The task is to find the biaxial strain in the (11-20) plane at which VInC2 (R3m) has a volume per atom of 13.87 Å³, within 0.04 Å³. I use PBEsol in VASP for the calculations. For this exercise, runs are possible at 0, +1.5, +3 and +4.5 % only.

Starting at +3 %, I obtain 14.09 Å³. The current result is too high. I use the fact that stretching a crystal usually gives it more volume to choose the side, and run 0 %. The result is 13.63 Å³. By a straight line through the two most recent points, the target lies at about +1.6 %. At +1.5 %, the closest setting I can use, I get 13.85 Å³. That is close enough to 13.87 Å³, and the search ends.